# Locating a target mean nearest-neighbour distance for Sr (fcc) by varying the share of Sr replaced by Pb

Calculations with VASP 6.6.1, using r2SCAN, are employed to determine the share of Sr replaced by Pb at which the mean nearest-neighbour distance of Sr (fcc) equals 3.542 Å to within 0.008 Å. Calculations are, however, available only at 0, 37.5, 50, 75 and 100 %, so the answer must be drawn from these settings alone.

Starting at 37.5 %, one obtains 3.707 Å. This is too high, and a single run does not show in which direction to proceed, so a second run is made at 0 %. It gives 4.314 Å. On a linear estimate, the target should be met at approximately 48 %. The closest setting on offer is 50 %, and there the result is 3.577 Å.

The direction was correct and the distance insufficient. A run at 100 %, further along, gives 3.526 Å. A straight line through the last two runs reaches the target at about 84 %. The nearest available setting is 75 %, which gives 3.545 Å. The target of 3.542 Å is reached at 75 %, with a value of 3.545 Å, after five runs.